One candidate at a time, the work function is calculated with PBEsol in Quantum ESPRESSO until one of 10 films that contain germanium gives 4.497 eV within 0.030 eV.

Mean nearest-neighbour distance of each candidate, from earlier calculations:

| candidate | crystal structure | film | mean nearest-neighbour distance (Å) |
|---|---|---|---|
| MnAlGe(100) | P4/nmm | 7.7 Å | 2.4771 |
| WMo2Si2Ge4(001) | C2/m | 18.7 Å | 2.6011 |
| TiSiGe(110) | F222 | 6.3 Å | 2.4468 |
| Ni2Ge(10-10) | P6_3/mmc | 10.3 Å | 2.3453 |
| MoSiGe(100) | I4mm | 11.4 Å | 2.5858 |
| NiPtSiGe(110) | P4mm | 9.4 Å | 2.3964 |
| Pt3Ge(010) | C2/m | 11.7 Å | 2.4785 |
| Ti2Pt2Si3Ge(010) | – | 11 Å, Ge at the surface | 2.5098 |
| ZrTiSiGe(010) | P2_1/m | 3.7 Å | 2.5515 |
| PtGe2(010) | – | 12 Å, Ge at the surface | 2.4764 |

Earlier results for films that contain germanium show that a larger mean nearest-neighbour distance mostly goes with a smaller work function. This guides the choice of the next candidate.

First run on MoSiGe(100): 4.769 eV. Since the value is above the target, WMo2Si2Ge4(001) follows, with its larger mean nearest-neighbour distance of 2.6011 Å. It gives 4.505 eV. This crystal meets the target within tolerance, found after two runs. End of search.